**Finding the biaxial strain in its plane that gives WMoTe2S2 (single layer) a chosen mean nearest-neighbour distance**

At which biaxial strain in its plane does the mean nearest-neighbour distance of WMoTe2S2 (single layer) reach 2.519 Å, within 0.001 Å? We answer this with r2SCAN calculations in VASP. We can run the calculation only at 0, +1.2, +2.4 and +4.8 %.

At +4.8 %, the starting point, the calculation yields 2.533 Å.

The value so far is too high. Since stretching a crystal usually moves its atoms apart, the next run moves to +2.4 %, which gives 2.519 Å.

The result is close enough to the target of 2.519 Å, so no further run is needed.